Among 12 crystals of three elements, one with a band gap of 2.337 eV within 0.200 eV is sought. evGW0@r2SCAN calculations in VASP treat one candidate at a time. All crystal structures are those relaxed with r2SCAN before the present runs.

Known values of mean atomic mass for all candidates:

| candidate | mean atomic mass (u) |
|---|---|
| Ca2MgSe3 (P-3m1) | 57 |
| NbBiO4 (P2/c) | 61 |
| BaZrO3 (I4/mcm) | 55 |
| AlAuSe2 (I-42d) | 95 |
| SrZrO3 (I4/mcm) | 45 |
| Ag3AsSe4 (Pmn2_1) | 89 |
| ZnCd3S4 (P3m1) | 66 |
| LiInS2 (I-42d) | 46 |
| TiSi3O8 (Cmmm) | 22 |
| TeSO6 (R-3) | 32 |
| CaTiO3 (R3c) | 27 |
| ZrHf3O8 (Cmmm) | 63 |

In earlier results for crystals of three elements, those whose mean atomic mass is higher mostly have a smaller band gap. The selection follows this rule, restricted to crystals of three elements.

The first candidate is TiSi3O8, with a band gap of 4.731 eV. The next candidate, Ca2MgSe3, has a higher mean atomic mass of 57 u and gives 4.146 eV. Above target, so a higher mean atomic mass is needed. Ag3AsSe4, at 89 u, gives 0.798 eV. By linear estimate from the last two results, the target lies near a mean atomic mass of 74 u. The closest remaining candidate, ZnCd3S4 at 66 u, gives 2.436 eV. The search stops here, since this crystal meets the target. Total: four runs.